**Biaxial strain in the (001) plane required for a given volume per atom in In2Au (antifluorite)**

The aim is the biaxial strain in the (001) plane giving In2Au (antifluorite) a volume per atom of 24.27 Å³, within 0.03 Å³, found by PET-OMat-S calculations in UPET. The computed data cover only the settings -0.8, 0, +0.8 and +1.6 %.

The first run, at +0.8 %, gives 24.69 Å³.

The result is too high, and because stretching a crystal usually gives it more volume, the correction points toward -0.8 %. The run there gives 24.27 Å³. This meets the target within the tolerance and concludes the search.